The question addressed here is what strain along [001] under uniaxial stress gives ScNbO4 (P2/c) a uniaxial stress of 4.786 GPa, to within 0.500 GPa. Each step is a calculation with HSE06, carried out in the unnamed code. The available settings are limited to -2, -1, +1 and +2 %.

The first run, at +1 %, gives 2.251 GPa. It is known that more stretching needs more tensile stress. As the value at this point was too low, +2 % was chosen next and returned 4.517 GPa. The result falls within the tolerance, which completes the search.